**Reaching a target strain normal to the plane in NaCNO (R3m) by adjusting the biaxial strain in the (11-20) plane**

At what biaxial strain in the (11-20) plane does the strain normal to the plane of NaCNO (R3m) come to 2.17 %, within 0.20 %? Calculations with PBEsol in Quantum ESPRESSO answer this. The available settings are limited to -2, -1, +1 and +2 %.

Our first try is at +1 %, which gives −0.91 %. Our current value is too low, and a crystal that is stretched in a plane usually gets thinner across it. The search therefore moves to −1 %, which gives 1.01 %. Drawing a straight line through the last two results, we expect the target near −2.2 %. We take the closest available setting, −2 %, and get 2.12 %. That is within the tolerance, so the search ends here.